To find which of 12 crystals of the Cu3Au type has a Debye temperature of 135.3 K within 10.0 K, I calculated the candidates one by one with PET-OMAD-S in UPET 0.3.1. Each candidate's mean nearest-neighbour distance was already available from earlier calculations. I list them here.

| candidate | mean nearest-neighbour distance (Å) |
|---|---|
| ZrHg3 | 3.08 |
| ZrIr3 | 2.78 |
| CaLa3 | 3.70 |
| Pd3Pt | 2.74 |
| Sc3In | 3.15 |
| Rh3Ir | 2.68 |
| Au3As | 2.91 |
| PdIr3 | 2.71 |
| LaY3 | 3.56 |
| Mn3Fe | 2.44 |
| LuAl3 | 2.94 |
| CdAu3 | 2.91 |

For crystals of the Cu3Au type, earlier calculations show that the Debye temperature mostly falls as the mean nearest-neighbour distance rises: a larger mean nearest-neighbour distance usually comes with a lower Debye temperature. This guided my choice.

1. The first candidate is PdIr3, whose Debye temperature comes out as 392.9 K.
2. Since the result exceeds the target, the next candidate has a larger mean nearest-neighbour distance. I took Sc3In (3.15 Å) and obtained 342.0 K.
3. To bring the result down, I turned to LaY3, which has a larger mean nearest-neighbour distance of 3.56 Å. Its result is 174.5 K.
4. Drawing a straight line through the two most recent results gives a mean nearest-neighbour distance of roughly 3.66 Å. I therefore calculated CaLa3 (3.70 Å), the nearest candidate left, and obtained 126.0 K.

This crystal is therefore the one I was looking for.